At what biaxial strain in the (100) plane does the mean nearest-neighbour distance of MgZn3O4 (I-42m) reach 1.9991 Å, within 0.0006 Å? Calculations with PET-OMat-S in UPET answer the question. Runs were possible at a fixed set of values, namely -1.5, -0.75, 0, +0.75 and +1.5 %.

A first run at -1.5 % returns 1.9886 Å. The value stands too low at this point. Because stretching a crystal usually moves its atoms apart, the right move is clear. The search goes to -0.75 %. There it finds 1.9917 Å. Drawing a straight line through the last two results points to about +1.04 %. The closest setting we can use is +0.75 %. It gives 1.9977 Å. That was the right direction, just too short a step. So we push on to +1.5 %. The result is 2.0008 Å. Here the search comes up empty. The target of 1.9991 Å falls between the results of the neighbouring settings +0.75 % and +1.5 %. Neither one is close enough. +0.75 % comes nearest, with 1.9977 Å. Interpolating in a straight line suggests the target would be reached at about +1.09 %.